### Finding a crystal with a set band gap among crystals that contain lanthanum

The question for this entry: which of 14 crystals that contain lanthanum has a band gap of 3.65 eV, within 0.10 eV? We calculate the band gap with PBE in CP2K 2026.2, one candidate at a time.

From earlier calculations we already know the formation energy of every candidate. Here they are:

| candidate | formation energy (eV/atom) |
|---|---|
| NaLaS2 (R-3m) | -1.88 |
| KLaAl8 (C2/m) | -0.15 |
| KLaTi2O6 (Pmm2) | -3.03 |
| LaTiTaO6 (P312) | -3.20 |
| La2Sn (P6_3/mmc) | -0.58 |
| LaLuO3 (I4/mcm) | -3.32 |
| La2O3 (Ia-3) | -3.35 |
| LaTe (rock salt) | -1.57 |
| LaZn (CsCl type) | -0.32 |
| LaTiAl2O6 (P4/mmm) | -2.73 |
| LaRh2Ge2 (I4/mmm) | -0.86 |
| LaScO3 (Pnma) | -3.50 |
| La2ScAlO6 (P-6m2) | -3.22 |
| LaSc2S4Cl (P4/mmm) | -1.98 |

For crystals that contain lanthanum, earlier results show a band gap that is mostly smaller where the formation energy is higher. We let this guide which candidate to try. For LaSc2S4Cl, the first candidate, the band gap is 0.61 eV. Below target, so we go to LaScO3, whose formation energy is lower at -3.50 eV/atom. Result: 4.11 eV. The linear estimate says a formation energy of about -3.30 eV/atom. We pick LaLuO3, whose formation energy of -3.32 eV/atom is the closest available, and obtain 2.26 eV. The result is below the target. We move to a lower formation energy and pick La2O3 (-3.35 eV/atom), which gives 3.59 eV. This is close enough to the target of 3.65 eV, and the search ends with this crystal after four runs.